A crystal with a shear modulus of 26.4 GPa, within 2.0 GPa, was sought among 14 crystals that contain lanthanum. The shear modulus was calculated for one candidate after another with SevenNet-0 in SevenNet.

The mean nearest-neighbour distance of each candidate is known from earlier calculations and is listed below.

| candidate | structure | mean nearest-neighbour distance (Å) |
|---|---|---|
| La2YAlO6 | C2/m | 2.067 |
| SrLa2SnO6 | P2_1/c | 2.196 |
| BaLaAlO4 | I4mm | 2.145 |
| La2NbCrGe6 | P-3m1 | 2.671 |
| LaY5Al2O12 | Cm | 2.011 |
| LaNbSi2O8 | I-4m2 | 1.755 |
| La2AlBiO6 | R-3 | 2.091 |
| Cs2LiLaI6 | Fm-3m | 3.276 |
| CaLaBi | I4/mmm | 3.263 |
| La2C2BrN4Cl | Pm | 1.882 |
| La2LuScO6 | Pm | 2.201 |
| La2LuY3O9 | P3m1 | 2.321 |
| LaGdO3 | P3m1 | 2.367 |
| Li3LaSbP | P3m1 | 2.717 |

Earlier results for crystals that contain lanthanum show that those with a larger mean nearest-neighbour distance mostly have a lower shear modulus, and this was used to guide the choice of candidates.

The first calculation was done for La2AlBiO6 and gave a shear modulus of 32.5 GPa.

The result exceeded the target, and La2LuY3O9, whose mean nearest-neighbour distance was 2.321 Å, was chosen for its larger mean nearest-neighbour distance. It gave 26.2 GPa.

The target of 26.4 GPa is met within the tolerance, so this crystal is the one that was sought.